To find which of 8 crystals of space group Pm-3m that contain germanium reaches a Young's modulus of 101.6 GPa to within 2.0 GPa, candidates were calculated in turn using PBEsol as implemented in Quantum ESPRESSO 7.5.

The candidates and their mean nearest-neighbour distance, as known from earlier calculations, are set out below.

```json
[
  {"candidate": "Sr3GeSe4", "mean nearest-neighbour distance (Å)": 3.0376},
  {"candidate": "Ca3GeSe4", "mean nearest-neighbour distance (Å)": 2.9046},
  {"candidate": "Ti3AlGe", "mean nearest-neighbour distance (Å)": 2.5035},
  {"candidate": "Mg8Si3Ge", "mean nearest-neighbour distance (Å)": 2.7404},
  {"candidate": "Ge", "mean nearest-neighbour distance (Å)": 2.6679},
  {"candidate": "Ti3InGe", "mean nearest-neighbour distance (Å)": 2.5229},
  {"candidate": "Ca3GeO", "mean nearest-neighbour distance (Å)": 2.5286},
  {"candidate": "Ba3GeSe4", "mean nearest-neighbour distance (Å)": 3.1942}
]
```

For crystals of space group Pm-3m that contain germanium, earlier calculations indicate that the Young's modulus is mostly lower where the mean nearest-neighbour distance is larger. The search made use of this.

A calculation for Ca3GeO, the first candidate, yields 124.9 GPa. As the value is above the target, Mg8Si3Ge is chosen next for its larger mean nearest-neighbour distance of 2.7404 Å, and it gives 103.8 GPa. Too high a value calls for a larger mean nearest-neighbour distance, so Ca3GeSe4, with 2.9046 Å, follows and gives 83.7 GPa. The search ended without a match. Taken together, the results and the rule that guided the search place the sought crystal at a mean nearest-neighbour distance between 2.7404 Å and 2.9046 Å, yet none of the remaining candidates falls within that interval. The closest value obtained was that of Mg8Si3Ge, at 103.8 GPa.